**Determination of the biaxial strain in the (001) plane at which HfTiCN (P4/mmm) reaches a specified Fermi velocity**

The question addressed here is what biaxial strain in the (001) plane gives HfTiCN (P4/mmm) a Fermi velocity of 6.613 ×10⁵ m/s, within 0.008 ×10⁵ m/s. It is answered by a sequence of PBE calculations in Quantum ESPRESSO. Calculations are available only at the following settings: 0, +0.5, +1 and +1.5 %.

A first calculation at 0 % returns 6.730 ×10⁵ m/s. At the extreme setting used first, the value was too high. This leaves only the settings on one side to be tried. The run at +1 % gives 6.628 ×10⁵ m/s.

The change went the right way but fell short of the target. The setting is therefore moved further, to +1.5 %, where the result is 6.586 ×10⁵ m/s. No available setting meets the tolerance. The target of 6.613 ×10⁵ m/s lies between the results for the neighbouring settings +1 % and +1.5 %, but neither is close enough. The closer of the two is +1 %, with 6.628 ×10⁵ m/s. Linear interpolation between the two results reaches the target at about +1.18 %.